## Target surface energy: a search through films that contain manganese

Goal: among 15 films that contain manganese, a crystal with a surface energy of 1.787 J/m² (within 0.060 J/m²). Each candidate was run singly with PBEsol in GPAW. For each candidate the mean nearest-neighbour distance had been calculated before. The table gives these values.

```
candidate        crystal structure    film  mean nearest-neighbour distance (Å)
MnCoGe(11-20)             P6_3/mmc   4.0 Å                               2.4466
MnNiTe2(10-10)               P-3m1   3.5 Å                               2.6216
MnAl(110)                   P4/mmm   7.7 Å                               2.5554
MnFeNiPd(110)                 P4mm   3.8 Å                               2.4289
YMnSi(100)                  P4/nmm   5.8 Å                               2.5243
NbMn(010)                     Cmmm  13.4 Å                               2.5425
Mn2AuIr(110)                P4/mmm   4.0 Å                               2.6446
Mn3Ge(111)              Cu3Au type   8.3 Å                               2.4815
VMnSi4(100)                   C2/m   3.8 Å                               2.4375
MnAlAu2(110)               Heusler   6.7 Å                               2.7141
MnFeB2(010)                 Pmc2_1   4.0 Å                               1.8692
MnAs(001)                     Pnma   8.9 Å                               2.3639
MnBi(10-10)              NiAs type  11.0 Å                               2.7670
MnFeCoPt(110)                 P4mm   6.0 Å                               2.4521
Mn2AgPdAs2(001)              P-4m2  19.5 Å                               2.6144
```

For films that contain manganese, earlier results showed mean nearest-neighbour distance and surface energy moving in opposite directions: where the mean nearest-neighbour distance was larger, the surface energy was mostly lower. The candidates were chosen accordingly.

1. Run 1 was on MnFeNiPd(110). The surface energy came to 2.105 J/m².
2. Result too high. Moved to a larger mean nearest-neighbour distance with YMnSi(100) (2.5243 Å): 1.826 J/m².

Its result lay within the tolerance, so this was the crystal looked for. The search ended after two runs.